A mean nearest-neighbour distance of 2.9603 Å, within 0.0300 Å, is wanted from one of 12 crystals of three elements. Calculations with revTPSS in VASP test the candidates one after another. As a guide, here is the known mean atomic mass of every candidate.

| candidate | mean atomic mass (u) |
|---|---|
| Ag2HgSn (F-43m) | 133.8 |
| Sc3AlN4 (C2/m) | 27.2 |
| InBP2 (P-4m2) | 46.9 |
| CdSnAs2 (I-42d) | 95.2 |
| Ni2SeS (P3m1) | 57.1 |
| La2Sn2O7 (Fd-3m) | 57.0 |
| ScCdAg2 (Heusler) | 93.3 |
| HfSiO4 (P6_3mc) | 45.1 |
| In4SbAs3 (P-43m) | 100.7 |
| ZrRuSi (P-62m) | 73.5 |
| Ta2NbSi6 (C222) | 69.3 |
| SrMg2Sb2 (P-3m1) | 76.0 |

For crystals of three elements, earlier results show that a higher mean atomic mass mostly goes with a larger mean nearest-neighbour distance. This guides the choice.

Ta2NbSi6 is tried first. Its mean nearest-neighbour distance is 2.5665 Å. The value is too low. Next comes In4SbAs3, whose mean atomic mass is higher, at 100.7 u. It gives 2.6841 Å. Since the value is too low, the next candidate has a higher mean atomic mass. That is Ag2HgSn, with 133.8 u. Its result is 2.9686 Å. This crystal fits. No further candidate is needed.